**Searching crystals that contain oxygen for a specified effective hole mass**

The aim is to identify, among 11 crystals that contain oxygen, a crystal whose effective hole mass is 0.6 mₑ within 0.1 mₑ. Candidates are calculated sequentially with optB88-vdW, using CP2K. Structural relaxation preceded the calculations and was carried out with r2SCAN. The candidates and their minimum direct gap, known from earlier calculations, are as follows.

| candidate | structure | minimum direct gap (eV) |
|---|---|---|
| GeSnO4 | P-42_1m | 1.2 |
| La2LuAlO6 | P-6m2 | 3.5 |
| BaCu2O2 | I4_1/amd | 1.3 |
| Li2MoGeO6 | R-3 | 2.6 |
| NaCNO | R3m | 4.6 |
| Zr3HfO8 | Cmmm | 3.7 |
| Ti4Pb2O9F2 | C2/m | 2.6 |
| La2LuAlO6 | C2/m | 3.9 |
| Ta2O5 | C2/c | 3.4 |
| CaCu2O2 | I4_1/amd | 1.5 |
| ZrTiSnPbO6 | Imm2 | 2.3 |

The selection relies on a trend seen in earlier results for crystals that contain oxygen: a larger minimum direct gap mostly accompanies a larger effective hole mass. The first candidate is Zr3HfO8, with a calculated effective hole mass of 1.9 mₑ. This is above the target, so a crystal with a smaller minimum direct gap is taken next: CaCu2O2, with a minimum direct gap of 1.5 eV. It gives 0.6 mₑ. This meets the target: CaCu2O2 gives 0.6 mₑ, after two runs.